### Tuning the volume per atom of GaInAs2 (Cm) by share of In replaced by Al

This search looks for the share of In replaced by Al at which GaInAs2 (Cm) has a volume per atom of 24.4 Å³, within 0.2 Å³. Each run uses MACE-MPA-0 in MACE. Runs are available only at 0, 33.3, 66.7 and 100 %.

At 33.3 %, the first run gives 25.6 Å³. This is above the target. A second run at 66.7 % is needed to see the trend. It gives 24.5 Å³. The target of 24.4 Å³ is reached within the tolerance. The search ends here after two runs.